I sought the biaxial strain in the (001) plane at which the volume per atom of Ca2H2BrCl (P4mm) comes to 17.608 Å³ with a tolerance of 0.005 Å³, running r2SCAN+D3(BJ) calculations in GPAW at several settings. Calculations are available only at the following settings: -3, -2, -1 and 0 %.

I started the search at 0 %, where the value comes out as 17.662 Å³. The value so far is too high. Since stretching a crystal usually gives it more volume, I move to -1 %, which gives 17.623 Å³. I continued in the same direction, to -3 %, since the previous step had not gone far enough. The result there is 17.562 Å³. The target thus lies between the results at -3 % and -1 %, so I tried -2 %, which lies between them. It gives 17.596 Å³. No setting meets the tolerance. The target of 17.608 Å³ lies between the results for -2 % and -1 %, two neighbouring settings, but neither comes close enough. The nearer of the two is -2 %, with 17.596 Å³, and a straight line between the two results reaches the target at about -1.6 %.

I summarise the runs of this section in the table below, keeping the order in which they were done.

| strain (%) | volume per atom (Å³) |
|---|---|
| 0 | 17.662 |
| -1 | 17.623 |
| -3 | 17.562 |
| -2 | 17.596 |